Calculations with PBE, carried out in CP2K, were used to determine the biaxial strain in the (010) plane at which the mean nearest-neighbour distance of NbWSi4 (Amm2) equals 2.6399 Å within 0.0020 Å. Results exist for the settings -1.2, 0, +1.2 and +2.4 % only. Intermediate settings were not computed.

A first calculation at 0 % gives 2.6222 Å. As stretching a crystal usually moves its atoms apart, and the value obtained so far was too low, the search continued with +1.2 %. The result was 2.6387 Å. The search therefore ends, having required two runs in total.